Matching a target band gap within a set of crystals that contain magnesium

We sought, among 9 crystals that contain magnesium, one with a band gap of 1.8 eV, within 0.1 eV. The band gap was calculated for one candidate at a time, using TASK in VASP. The crystal structures used here had previously been relaxed with HSE06.

Known values of the mean atomic mass for all candidates are given in the following table.

| candidate | structure | mean atomic mass (u) |
|---|---|---|
| MgSe | wurtzite | 51.64 |
| Mg3N2 | P6_3/mmc | 20.19 |
| MgCd4Te4Se | R3m | 106.33 |
| MgSiO3 | R-3 | 20.08 |
| MgBeGe2P4 | I-4 | 37.81 |
| Mg4ZnHgAs4 | P3m1 | 66.29 |
| CaMg2Se3 | P-3m1 | 54.27 |
| Mg6SeS5 | P-62m | 32.09 |
| Sr2MgSb2 | Cmc2_1 | 88.61 |

Among crystals that contain magnesium, a higher mean atomic mass has mostly gone with a smaller band gap in earlier results. The search was guided by this relation.

Starting with Sr2MgSb2, we obtain a band gap of 2.0 eV. Next, MgCd4Te4Se was chosen for its higher mean atomic mass of 106.33 u, since the previous value was too high. It yields 1.8 eV. With this result within the tolerance, the crystal meets the target of 1.8 eV, and no further candidates were examined.